**Screening crystals of two elements for density of states near the Fermi level**

Calculations with PBE+D3 in GPAW determine the density of states near the Fermi level of 10 crystals of two elements, one at a time, until one comes to 0.52 states/eV per atom, within 0.02 states/eV per atom.

The mean atomic mass is already known for each candidate:

```
candidate           mean atomic mass (u)
BiSb (zinc blende)                 165.4
LaP (rock salt)                     84.9
LaH3 (Fm-3m)                        35.5
LaMg3 (Fm-3m)                       53.0
LiHg (CsCl type)                   103.8
CdAg (CsCl type)                   110.1
Na2H (CdI2 type)                    15.7
Ag2H (CdI2 type)                    72.2
BaGe (Cmcm)                        105.0
CdTe (rock salt)                   120.0
```

The choice among crystals of two elements is guided by earlier results. Within crystals of two elements, a higher mean atomic mass mostly comes with a higher density of states near the Fermi level.

The first candidate is BaGe, with a density of states near the Fermi level of 0.33 states/eV per atom.

Since the value is below the target, BiSb is chosen for its higher mean atomic mass of 165.4 u. Its result is 0.51 states/eV per atom.

The search ends with this crystal, which meets the target of 0.52 states/eV per atom after two runs.